This section describes how I searched for the thickness of a film with (010) faces at which the minimum direct gap of ZrO2 (P2_1/c) equals 2.36 eV within 0.01 eV, with calculations at the PBE level in SIESTA. Only 5.2, 7.9, 10.5 and 13.1 Å can be used as settings.

A first run at 5.2 Å results in 2.51 eV.

First run: an extreme setting, and the value is too high. There is nothing further out in that direction, so the search moves the other way. 10.5 Å gives 2.36 eV. That is close enough to the target of 2.36 eV, and no further runs were needed.